Finding the share of O replaced by S that gives BeO (P4_2/mnm) a chosen density

Aim of this experiment: find the share of O replaced by S that brings the density of BeO (P4_2/mnm) to 2.318 g/cm³ (tolerance 0.030 g/cm³). Method: PBEsol, as implemented in Quantum ESPRESSO. In this protocol, the allowed settings are fixed to 0, 25, 87.5 and 100 %. Intermediate settings cannot be run.

We start at 0 % and obtain 2.905 g/cm³.

Because the opening run was made at an extreme setting and already gave a value that is too high, the search can only move in one direction. We continue with 87.5 %, which yields 2.370 g/cm³.

A straight line through the last two runs reaches the target at about 96 %. The nearest available setting is 100 %, which gives 2.302 g/cm³.

That is close enough to the target, and no further run is needed.